Among 11 crystals that contain hafnium, one with a band gap of 2.1 eV, within 0.2 eV, was to be found. Candidates were calculated one at a time with PBE in GPAW 26.7.0.

The table below gives the mean nearest-neighbour distance for each candidate, as obtained in earlier calculations.

| candidate | structure | mean nearest-neighbour distance (Å) |
|---|---|---|
| HfGe3O8 | C2/m | 1.9354 |
| ZrHfGe2O8 | P2 | 1.9392 |
| Zr3Hf3Ge2O16 | C2 | 1.9608 |
| HfTiNi2Sn2 | Pmn2_1 | 2.5742 |
| HfMo2 | cubic Laves | 2.8309 |
| ZrHfWC | P-6m2 | 2.4178 |
| HfCo | CsCl type | 2.7471 |
| Ba2SrHfTi2O9 | P3m1 | 2.1542 |
| HfVN2 | P-3m1 | 2.1831 |
| Zr3HfS8 | Pmmm | 2.7006 |
| Hf2SiGeO8 | P-4m2 | 1.7423 |

For crystals that contain hafnium, a larger mean nearest-neighbour distance has been found in earlier results to go mostly with a smaller band gap. The choice was guided by this. A value of 0.0 eV was obtained for Zr3HfS8, the first candidate. To bring the result up, HfVN2 was taken next, as its mean nearest-neighbour distance of 2.1831 Å is smaller. It gave 0.0 eV. Too low, so the search moved to a smaller mean nearest-neighbour distance, choosing Hf2SiGeO8 at 1.7423 Å. It gave 4.4 eV. By a linear estimate through the last two results, the target lies at a mean nearest-neighbour distance of about 1.9727 Å. Among the remaining candidates, Zr3Hf3Ge2O16 is closest, at 1.9608 Å, and gave 4.2 eV. To bring the result down, Ba2SrHfTi2O9 was taken next, as its mean nearest-neighbour distance of 2.1542 Å is larger. It gave 2.2 eV. This agrees with the target of 2.1 eV within the tolerance, and the search was concluded with this crystal. In total, five runs were made.